Searching crystals that contain tin for a target band gap

Which of 10 crystals that contain tin has a band gap of 5.19 eV, within 0.20 eV? We calculate the band gap one candidate at a time with HSE06 in VASP.

The table below lists the mean nearest-neighbour distance for each candidate, as known from earlier calculations.

| candidate | structure | mean nearest-neighbour distance (Å) |
|---|---|---|
| GeSnS4 | P222_1 | 2.28 |
| Si2SnO6 | C222 | 1.64 |
| CdCu2SnSe2S2 | Fmm2 | 2.41 |
| SnO2 | P4_2/nmc | 2.01 |
| Mg4ZnSnO6 | P-3m1 | 2.15 |
| ZnCuAgSnSe4 | P1 | 2.49 |
| SiSn | Pmma | 2.52 |
| Hf3SnO8 | I-42m | 2.02 |
| SnPb5Se6 | C2/m | 3.05 |
| Ca2SnO4 | I4/mmm | 2.06 |

Among crystals that contain tin, a larger mean nearest-neighbour distance has mostly gone with a smaller band gap in earlier results, and the search uses this as a guide.

Starting from SnPb5Se6, the calculated band gap is 0.56 eV. With the result too low, we turn to Mg4ZnSnO6, which has a smaller mean nearest-neighbour distance (2.15 Å). Result: 0.85 eV. Below target, so we choose a smaller mean nearest-neighbour distance. Si2SnO6 (1.64 Å) gives 5.28 eV. This crystal is the one sought, so the search ends after three runs.